## Adjustment of biaxial strain in the (001) plane toward a set density for Ba2IrO4 (I4/mmm)

The target was a density of 8.551 g/cm³ for Ba2IrO4 (I4/mmm), within 0.020 g/cm³, reached by varying the biaxial strain in the (001) plane. The calculations used LDA in SIESTA 5.4.2. Runs were possible only at -1, 0, +1 and +2 %.

The search started at 0 %, which gave 8.604 g/cm³.

The last value came out too high. As stretching a crystal usually lowers its density, the appropriate side was clear, and +1 % produced 8.481 g/cm³. The target, 8.551 g/cm³, was bracketed by 0 % and +1 % but not reached within the tolerance by either. Of the two, 0 % was closer and gave 8.604 g/cm³. On a straight line between the results, the target fell at about +0.4 %.